Which of the films that contain selenium has the wanted ionisation energy

The question here is which of 13 films that contain selenium has an ionisation energy of 5.699 eV, within 0.040 eV. The ionisation energy is calculated with PBEsol in Quantum ESPRESSO 7.5, one candidate at a time.

Earlier calculations provide the band gap for all candidates. They are collected here.

| candidate | crystal structure | film | band gap (eV) |
|---|---|---|---|
| ZrSiSeO3(110) | – | 9 Å, Se at the surface | 1.2 |
| MgCd4Te2Se3(11-20) | R3m | 8.8 Å | 1.5 |
| MgSe(110) | zinc blende | 12.6 Å | 2.7 |
| Sb4Te5Se(010) | Cm | 4.2 Å | 1.2 |
| Cd3TeSe2(11-20) | P3m1 | 8.8 Å | 1.3 |
| Zr2SeO3(100) | – | 10 Å, Se at the surface | 0.6 |
| SnPb4Se3S2(11-20) | R-3m | 8.5 Å | 0.8 |
| Sn2Pb3Se4S(11-20) | R3m | 4.2 Å | 1.3 |
| Cd2HgSeS2(11-20) | P3m1 | 4.2 Å | 1.7 |
| CdSe(10-10) | wurtzite | 3.7 Å | 1.7 |
| Zn5TeSeS3(010) | Imm2 | 7.9 Å | 1.5 |
| Cd2TeSe(11-20) | R3m | 8.9 Å | 1.3 |
| Nb2SeCO2(100) | P2_1 | 5.4 Å | 1.0 |

Earlier results for films that contain selenium show that those with a larger band gap mostly have a higher ionisation energy. This guides the choice of the next candidate.

1. For the first candidate, Sn2Pb3Se4S(11-20), the ionisation energy comes out as 4.673 eV.
2. The value lies below the target. The next candidate, MgSe(110), has a larger band gap of 2.7 eV and yields 6.306 eV.
3. The result lies above the target, so the search moves to a smaller band gap. Cd2HgSeS2(11-20), at 1.7 eV, gives 5.699 eV.

This crystal is the one the search was for. It took three runs to find it.